The aim of this numerical experiment is to find the biaxial strain in the (0001) plane at which the volume per atom of CdCl2 (R-3m) reaches 25.23 Å³, within 0.03 Å³, using revPBE+D3(BJ) calculations in CP2K 2026.2. The setup permits computations at 0, +1, +2 and +3 %, and no further settings are included in the series.

Starting at 0 %, we obtain 24.53 Å³.

As the current result is too low and stretching a crystal usually gives it more volume, the search continues on the side this indicates, with +1 %. That run gives 24.77 Å³.

From a straight line through the last two points, the target should lie at about +2.9 %. The closest setting that can be used is +3 %, which yields 25.23 Å³.

This lies within the tolerance around the target of 25.23 Å³, so the search ends here after three runs.